Among 12 crystals that contain nickel, which one reaches a longitudinal speed of sound of 7.612 km/s within 0.090 km/s? The longitudinal speed of sound is calculated for a single candidate at a time, using PET-OMat-S in UPET. Earlier calculations provide the mean nearest-neighbour distance of every candidate. We collect them in the following table.

```
candidate	mean nearest-neighbour distance (Å)
Ga2NiTe4 (P-42m)	2.56
Ni2PdPt2 (Cm)	2.64
NiRuSi2 (Pmn2_1)	2.36
MnFeNi5Pt (Pmmm)	2.51
NiPd2PtSi2 (P3m1)	2.42
Y2NiSi3 (P-6m2)	2.55
CoNi2B3 (Cmcm)	1.95
Co3Ni2Ru3 (Pmm2)	2.52
FeNi3CuPt3 (P-4m2)	2.59
Fe4Co2NiPt (Amm2)	2.48
Ni2Cu3Ag (Pm)	2.52
Ni3Pd2RuSi3 (Amm2)	2.35
```

Previous results for crystals that contain nickel point to a simple trend, in which those with a larger mean nearest-neighbour distance mostly have a lower longitudinal speed of sound. The choice of candidates follows this trend.

Ga2NiTe4 goes first, with a longitudinal speed of sound of 2.848 km/s.

Since this falls short, the next candidate should have a smaller mean nearest-neighbour distance. We take CoNi2B3, with 1.95 Å, and get 7.632 km/s.

With this result inside the tolerance, the search has found its crystal after two runs.